**Selecting among crystals that contain thorium by minimum direct gap**

This search covered 14 crystals that contain thorium and sought a minimum direct gap of 3.77 eV, within 0.20 eV. Each candidate was calculated individually with PBEsol using the unnamed plane-wave code.

The volume per atom of each candidate, known from earlier calculations, is listed below.

\begin{tabular}{lrr}
\hline
candidate & structure & volume per atom (Å³) \\
\hline
ThK2F6 & P-62m & 15.71 \\
ThHf2O6 & C2/m & 14.32 \\
Th2CeO6 & Immm & 13.92 \\
ThO2 & fluorite & 14.30 \\
Th2TeN2 & I4/mmm & 21.28 \\
Th2SeN2 & I4/mmm & 19.81 \\
ThO2 & rutile & 16.94 \\
ThGeO4 & I4\_1/a & 12.61 \\
Th2AsIO2 & P4mm & 20.99 \\
ThNa2F6 & P-62m & 13.10 \\
Th2SN2 & I4/mmm & 18.99 \\
ThS2 & Pnma & 21.66 \\
Th2BrN2Cl & P2\_1/m & 19.64 \\
ThPdSn & half-Heusler & 25.20 \\
\hline
\end{tabular}

Candidates were chosen according to earlier findings for crystals that contain thorium, in which a larger volume per atom mostly accompanied a smaller minimum direct gap. For ThS2, calculated first, the minimum direct gap came out as 0.74 eV. Since the value fell short of the target, the next candidate was chosen with a smaller volume per atom. The calculation for ThK2F6 (15.71 Å³) yielded 6.64 eV. A straight line through the last two results placed the target at a volume per atom of about 18.60 Å³. Of the remaining candidates, Th2SN2 came closest, with 18.99 Å³, and gave 1.86 eV. A linear estimate based on the last two results gave a volume per atom of about 17.68 Å³. The candidate ThO2 (rutile), with 16.94 Å³, was closest and resulted in 4.21 eV. The search terminated after four runs without identifying the wanted crystal. Its volume per atom was constrained by the results and the guiding rule to lie between 16.94 Å³ and 18.99 Å³, yet the untried candidates all lay outside this range. The result closest to it was 4.21 eV, obtained for ThO2 (rutile).